### Search among films with (10-10) faces for a given maximum atomic spin moment

Which of 13 films with (10-10) faces has a maximum atomic spin moment of 3.52 μB, within 0.10 μB? This was determined by calculating the maximum atomic spin moment of one candidate at a time in VASP 6.6.1 with PBEsol. Earlier calculations provide mean nearest-neighbour distance for all candidates, as summarised below.

```
candidate	crystal structure	film	mean nearest-neighbour distance (Å)
CoCuSn2(10-10)	P-3m1	3.4 Å	2.50
Mn3FeTe4(10-10)	P-3m1	7.1 Å	2.61
CoRh(10-10)	R-3m	6.0 Å	2.46
Ta3Mo2N5(10-10)	–	8 Å, Mo at the surface	2.05
CoCu(10-10)	P-3m1	4.3 Å	2.42
Ta3V2N5(10-10)	–	8 Å, V at the surface	2.03
CrFeSb2(10-10)	P-3m1	3.4 Å	2.57
Mg4CuO5(10-10)	–	14 Å, Cu at the surface	1.93
Cr3NiSb4(10-10)	P-3m1	6.8 Å	2.60
FeNi(10-10)	R-3m	5.0 Å	2.41
CrSb(10-10)	NiAs type	6.8 Å	2.67
MnBi(10-10)	NiAs type	11.0 Å	2.77
NiPt(10-10)	R-3m	4.6 Å	2.47
```

For films with (10-10) faces, earlier results show that a larger mean nearest-neighbour distance mostly goes with a larger maximum atomic spin moment. This was used to guide the choice.

For Ta3Mo2N5(10-10), taken as the first candidate, 0.34 μB is obtained.

The value is too low. A candidate with a larger mean nearest-neighbour distance, CrSb(10-10) at 2.67 Å, was calculated next and yields 2.96 μB.

To bring the result up, MnBi(10-10) was tried, having a larger mean nearest-neighbour distance of 2.77 Å. It gives 3.52 μB.

The result lies within tolerance, so this is the crystal being searched for.